Target: a minimum direct gap of 6.1 eV within 0.2 eV, among 12 crystals of three elements. Each candidate is calculated in turn with GLLB-SC in GPAW. Geometries come from a relaxation with r2SCAN. Mean atomic mass, already known, for each candidate:

```
candidate  structure  mean atomic mass (u)
SrHfN2          R-3m                 73.53
SiGe5N8           Pm                 35.95
BPO4             I-4                 17.63
Al3InAs4        Amm2                 61.93
Pb2SeS        P4/nmm                131.36
Al3SbAs2          Cm                 58.76
SiGe5N8        F-43m                 35.95
Ga3InN4       P6_3mc                 47.50
BaPbO3          Imma                 78.51
KGaSe2         I-42d                 66.69
ScTaO4          P2/c                 48.32
Cd4Te3Se       I-42m                113.93
```

Previous results for crystals of three elements mostly pair a higher mean atomic mass with a smaller minimum direct gap, and candidates are chosen accordingly.

First candidate: BaPbO3, 0.4 eV. Below the target, so a lower mean atomic mass is tried next. BPO4, at 17.63 u, gives 12.1 eV. By a straight line through the last two results, the target lies near a mean atomic mass of 48.85 u. ScTaO4, at 48.32 u, comes nearest and gives 6.9 eV. The result is too high, which points to a higher mean atomic mass. The next candidate is therefore Al3SbAs2, with a mean atomic mass of 58.76 u, and it gives 1.9 eV. After four runs, the search stops without a result. Its rule and the values found so far call for a mean atomic mass between 48.32 u and 58.76 u, and no candidate left to try lies in that range. The closest value, 6.9 eV, belongs to ScTaO4.